**Tuning the band gap of Cd3Hg2Te3S2 (Cm) through the share of Cd replaced by Mg**

Which share of Cd replaced by Mg gives Cd3Hg2Te3S2 (Cm) a band gap of 0.289 eV? A result within 0.040 eV counts as a hit. Runs are made with r2SCAN in the unnamed code. The crystal structures were relaxed beforehand with LDA. The calculations can be done only at 0, 33.3, 66.7 and 100 %.

At 33.3 %, the first run gives 0.521 eV. The result is above the target. We do not yet know the direction. A second run at 100 % gives 1.109 eV. A straight line through the last two runs reaches the target at about 7 %. The nearest available setting is 0 %. It gives 0.284 eV. The result agrees with 0.289 eV within the tolerance. The search ends after three runs.